Using Quantum ESPRESSO 7.5 with PBEsol, we determine the pressure at which the density of ScTaO4 (P-4m2) comes to 7.84 g/cm³, allowing a tolerance of 0.02 g/cm³. Runs are limited to 0, 3, 6 and 9 GPa, and no intermediate settings are available.

The initial calculation at 0 GPa yields 7.73 g/cm³. So far the value is too low. It is known that pressure raises the density. The search therefore moves to 3 GPa, which gives 7.85 g/cm³. The deviation from the target is now within the tolerance. In all, two runs were made. An interpolation between the runs places the exact value of 7.84 g/cm³ at about 2.75 GPa.